# Setting the uniaxial stress of Ti3VO8 (P-4m2) by varying the strain along [001] under uniaxial stress

Our question concerns Ti3VO8 (P-4m2): which strain along [001] under uniaxial stress yields a uniaxial stress of 1.04 GPa within 0.20 GPa? We proceed by running PET-OMat-S calculations in UPET 0.3.1. Since calculations could be done at -1.6, -0.8, +0.8 and +1.6 % only, the question must be answered among these values.

A first calculation at -1.6 % yields -1.77 GPa. With the value too low, the relevant fact is that more stretching needs more tensile stress. Accordingly the next run uses -0.8 %, giving -0.86 GPa.

Drawing a straight line through the last two results, we expect the target near +0.87 %. We therefore run at +0.8 %, the closest available setting, and obtain 0.98 GPa. This is within the tolerance, so the search ends here.